### Screening films with (10-10) faces that contain tellurium by electron affinity

Among 14 films with (10-10) faces that contain tellurium, we search for an electron affinity of 3.473 eV, with a tolerance of 0.050 eV. The electron affinity is calculated for one candidate after another, with HSE06@PBE in GPAW 26.7.0. The structures used here come from an earlier relaxation with PBE. The table below lists the band gap of each candidate. These values come from earlier calculations.

```
candidate             crystal structure                     film  band gap (eV)
CdTe(10-10)                    wurtzite                    4.0 Å            2.4
Zn3Te2O(10-10)                        –   11 Å, O at the surface            1.3
HgTe(10-10)                      P3_221                   13.7 Å            1.3
Pb3Te2Se(10-10)                   P-3m1                   15.8 Å            1.1
Mg3Cd3Te2SeS3(10-10)               P31m                   19.5 Å            2.2
ZnTe(10-10)                    wurtzite                    3.8 Å            2.9
Mg6Te2SeS3(10-10)                  P31m                   12.8 Å            3.3
Zn4TeS3(10-10)                        –  13 Å, Te at the surface            1.5
Zn3TeS2(10-10)                        –  10 Å, Te at the surface            1.6
Mg3Te2S(10-10)                        –   12 Å, S at the surface            3.1
MgTe(10-10)                    wurtzite                    4.0 Å            3.6
Zn3Te2S(10-10)                        –   11 Å, S at the surface            2.1
BeTe(10-10)                    wurtzite                   13.8 Å            2.8
Mg3Te2Se(10-10)                  P6_3mc                    3.9 Å            3.4
```

The choice was guided by earlier results for films with (10-10) faces that contain tellurium. In that group, those with a larger band gap mostly have a smaller electron affinity. First we calculate Zn3Te2O(10-10). It gives 4.389 eV. This is too high. So we pick a crystal with a larger band gap: BeTe(10-10), with 2.8 eV. It gives 2.826 eV. Fitting a straight line to the last two results, we expect the target at a band gap of about 2.2 eV. The best match left is Mg3Cd3Te2SeS3(10-10), with 2.2 eV. This gives 4.154 eV. A straight line through the last two results puts the target at a band gap of about 2.5 eV. Of the crystals left, CdTe(10-10) comes closest, at 2.4 eV. It gives 3.464 eV. The value is close enough to 3.473 eV. This crystal is the answer.